**Finding the strain along [0001] under uniaxial stress that gives C (P6_3/mmc) a chosen mean nearest-neighbour distance**

For C (P6_3/mmc), which strain along [0001] under uniaxial stress gives a mean nearest-neighbour distance of 1.5350 Å? Within 0.0010 Å is close enough. Calculations with SCC-DFTB in DFTB+ 25.1 will tell. Calculations can be run at -0.8, 0, +0.8 and +1.6 %, and at no other setting.

To begin, we take 0 %. This yields 1.5387 Å. So far the value is too high. Since stretching a crystal usually moves its atoms apart, the search moves to −0.8 %. The result is 1.5328 Å. The search ends without a match. Results for the neighbouring settings −0.8 % and 0 % bracket 1.5350 Å, but neither is close enough. We keep −0.8 %, which gives 1.5328 Å. A straight line between them meets the target near −0.50 %.